Search for the pressure that gives MoSeS (R3m) a target mean nearest-neighbour distance

Target: a mean nearest-neighbour distance of 2.4167 Å for MoSeS (R3m), within 0.0006 Å, reached by adjusting the pressure. Each run is an LDA calculation in CP2K. Runs can be performed at the following settings only: 0, 1, 2, 3 and 4 GPa.

A first run at 0 GPa gives 2.4290 Å. The value so far is too high. Since pressure usually brings the atoms closer together, 1 GPa was run next. It gave 2.4257 Å. A linear estimate from the last two runs puts the target near 3.7 GPa. The closest setting available is 4 GPa, which gives 2.4165 Å. This is within the tolerance of the target, and the search ends.